## Which thickness of a film with (100) faces gives the wanted electron affinity for SnO2 (P4_2/mnm)

Target: an electron affinity of 6.309 eV for SnO2 (P4_2/mnm), within 0.030 eV. The setting to vary is the thickness of a film with (100) faces. All runs use revPBE in GPAW. Before these calculations, the structures had been relaxed with PBEsol. The search is limited to 4.8, 7.2, 9.5 and 11.9 Å. Runs cannot be made at any other setting.

The first run is at 4.8 Å. It gives 5.794 eV. The first run used the setting at one end of the range. Its value was too low. Only settings on one side remain. The next run uses 7.2 Å. It gives 6.012 eV. The value moved toward the target but stopped short. So the next run goes further, to 9.5 Å. The result is 6.180 eV. The last step closed part of the gap. Going further, to 11.9 Å, gives 6.303 eV. That is close enough to 6.309 eV. No further runs are needed.